For MoTe2 (single layer), we look for the biaxial strain in its plane that brings the minimum direct gap to 1.625 eV, within 0.020 eV. The runs are done with HSE06@PBE in GPAW. Before these calculations, all structures were relaxed with a different method, PBEsol. Runs can only be done at 0, +1.2, +2.4 and +3.6 %. Nothing in between is available.

Starting at +3.6 %, the calculation returns 1.405 eV. Run 1 was at an end of the available range. The value was too low. The search continues on the one remaining side. Setting +2.4 % gives 1.511 eV.

A straight line through the two latest runs crosses the target at about +1.1 %. The run at +1.2 %, nearest to this, gives 1.626 eV. This meets the tolerance, which ends the search after three runs.